### Which thickness of a film with (001) faces gives Na3PS4 (I-43m) the wanted minimum direct gap

For Na3PS4 (I-43m), the thickness of a film with (001) faces that gives a minimum direct gap of 2.28 eV, within 0.02 eV, is sought here with PBEsol in GPAW. Calculations can be carried out only at the following settings: 6.9, 10.4, 13.8 and 17.3 Å.

At 10.4 Å, the first run gives 2.45 eV.

Since the value is too high and a single run gives no direction, a second run follows at 17.3 Å, giving 2.27 eV. That result lies within the tolerance, so the search stops here after two runs.